# Finding the strain along [010] under uniaxial stress that gives RbC8 (Fddd) a chosen mean nearest-neighbour distance

For RbC8 (Fddd), the mean nearest-neighbour distance should reach 1.6053 Å, within 0.0010 Å. The strain along [010] under uniaxial stress needed is found with PET-OMAD-S in UPET. Calculations are available only at -2.25, -1.5, -0.75 and 0 %.

A first run at 0 % yields 1.6210 Å. −0.75 % comes next and gives 1.6130 Å. It was chosen because the value so far is too high and stretching a crystal usually moves its atoms apart.

By a straight line through the last two points the target lies at about −1.47 %. The run at −1.5 %, nearest to it, gives 1.6051 Å. This is within the tolerance, so the search ends after three runs.

The table below lists all runs in the order in which they were made.

| strain (%) | mean nearest-neighbour distance (Å) |
|---|---|
| 0 | 1.6210 |
| −0.75 | 1.6130 |
| −1.5 | 1.6051 |